## Adjustment of biaxial strain in the (001) plane to reach a target in-plane stress in BaTiO3 (P4mm)

To establish the biaxial strain in the (001) plane that gives BaTiO3 (P4mm) an in-plane stress of 2.320 GPa, within 0.500 GPa, a series of PBEsol calculations is run in SIESTA. Calculations are available only at -1.5, -0.75, +0.75 and +1.5 %.

Starting at -1.5 %, the calculation gives -4.921 GPa. The value obtained so far is too low. Since more stretching needs more tensile stress, the next setting is -0.75 %, which gives -2.410 GPa. On a linear estimate from the last two points, the target would be met at about +0.66 %. A run at +0.75 %, the nearest setting available, gives 2.227 GPa. This lies within the tolerance, and no further runs are required.

The runs described above are listed below in the order in which they were carried out.

```
strain (%),in-plane stress (GPa)
-1.5,-4.921
-0.75,-2.410
0.75,2.227
```